**Searching crystals with the Heusler structure for a chosen minimum optical phonon frequency**

The question here is which of 9 crystals with the Heusler structure has a minimum optical phonon frequency of 108.01 cm⁻¹, within 5.00 cm⁻¹. The minimum optical phonon frequency is calculated one candidate at a time with MACE-MPA-0 in MACE.

For each candidate, the mean nearest-neighbour distance has been calculated before, and the values are given in the table below.

| candidate | mean nearest-neighbour distance (Å) |
|---|---|
| Ti2CdHg | 2.911 |
| AlRu2W | 2.645 |
| Ni2SiGe | 2.512 |
| TaNbMo2 | 2.801 |
| Ba2AuAs | 3.499 |
| CuRh2Sn | 2.694 |
| Ca2NdIn | 3.436 |
| VMn2Al | 2.510 |
| Li2AgSb | 2.838 |

For crystals with the Heusler structure, previous calculations suggest that a larger mean nearest-neighbour distance usually goes together with a smaller value of the minimum optical phonon frequency. The search made use of this trend.

The search starts with Ba2AuAs, which gives 49.36 cm⁻¹.

The result lies below the target, so Ti2CdHg is tried next, as its mean nearest-neighbour distance is smaller (2.911 Å). It gives 88.60 cm⁻¹.

A linear estimate points to a mean nearest-neighbour distance of about 2.620 Å. Among the remaining crystals, AlRu2W is closest (2.645 Å). For it, 107.31 cm⁻¹ is found.

The result is within the tolerance, which means this crystal is the answer, found after three runs.